# A crystal with a chosen formation energy among crystals that contain aluminium

Among 9 crystals that contain aluminium, we search for a formation energy of -0.93 eV/atom, with a tolerance of 0.06 eV/atom. The formation energy is calculated for one candidate after another, with LDA in Quantum ESPRESSO 7.5.

For each candidate, the volume per atom is already known from earlier calculations. The table shows these values.

| candidate | volume per atom (Å³) |
|---|---|
| YSc2AlN4 (I-4m2) | 11.21 |
| AlInHgSe4 (I-4) | 25.98 |
| Al4AsP3 (P3m1) | 20.60 |
| AlGa2N3 (P3m1) | 10.82 |
| Al8Pt5Ru3 (Pm-3m) | 13.42 |
| AlGa2Co2 (P-3m1) | 12.83 |
| ScAlCu2O4 (P-3m1) | 10.89 |
| AlInTe2 (I4/mcm) | 27.86 |
| Al2InAsP4 (P3m1) | 21.51 |

Earlier results for crystals that contain aluminium show a trend. Those with a larger volume per atom mostly have a higher formation energy. I used this to choose the next candidate.

First we calculate AlInHgSe4. It gives -0.54 eV/atom. Since the result is too high, we look for a smaller volume per atom. Al2InAsP4 has 21.51 Å³. Its result is -0.21 eV/atom. With Al2InAsP4, we got further from the target. This does not fit the rule of thumb. The volume per atom is only part of the story. The search continues. Since the result is too high, we look for a smaller volume per atom. Al8Pt5Ru3 has 13.42 Å³. Its result is -0.91 eV/atom. It meets the target within the tolerance. The search needed three runs to find this crystal.